# Finding the biaxial strain in the (001) plane that gives Ta5Ge3 (I4/mcm) a chosen density

For Ta5Ge3 (I4/mcm), the density is to reach 13.62 g/cm³, within 0.02 g/cm³. The biaxial strain in the (001) plane needed for this is found with PET-OMat-S calculations in UPET 0.3.1. Runs are available only at -0.75, 0, +0.75 and +1.5 %.

At 0 %, the first run gives 13.87 g/cm³.

So far the value is too high. It is known that stretching a crystal usually lowers its density. The search therefore moves to +0.75 %, which gives 13.74 g/cm³.

By a linear estimate from the last two runs, the target lies at about +1.44 %. The next run is at +1.5 %, the closest setting. It gives 13.61 g/cm³.

This is within the tolerance. The search ends here.

All runs described above are collected in the following table. They appear in the order of calculation.

| strain (%) | density (g/cm³) |
|---|---|
| 0 | 13.87 |
| 0.75 | 13.74 |
| 1.5 | 13.61 |